**Target formation energy: a search across crystals of space group P-4m2 that contain sulfur**

Which of 12 crystals of space group P-4m2 that contain sulfur has a formation energy of -1.32 eV/atom, within 0.06 eV/atom? To answer this, I calculated the formation energy of one candidate after another with PBEsol in VASP.

I used the already known mean atomic masses of the candidates, collected in the following table.

```
candidate  mean atomic mass (u)
Cd2TeS                     96.1
Mg3HgS4                    50.2
MoSnS4                     57.1
HgPbS2                    118.0
Y2Fe2S3O3                  43.4
HfNbS4                     66.6
HgSnS2                     95.9
WSnS4                      71.8
ZrSO                       46.4
TlCuS2                     83.0
Al3CuP2S2                  33.8
Mg2SeS                     39.9
```

To choose among the candidates, I relied on earlier results for crystals of space group P-4m2 that contain sulfur: in these, the formation energy is mostly higher where the mean atomic mass is higher.

Starting with HfNbS4, I obtain -1.01 eV/atom. To bring the result down, I turned to Mg3HgS4, which has a lower mean atomic mass of 50.2 u. Its result is -1.10 eV/atom. The value is above the target. Moving to a lower mean atomic mass, I calculated Mg2SeS, whose mean atomic mass is 39.9 u, and found -1.31 eV/atom. The search therefore ends here, with this crystal as the one sought.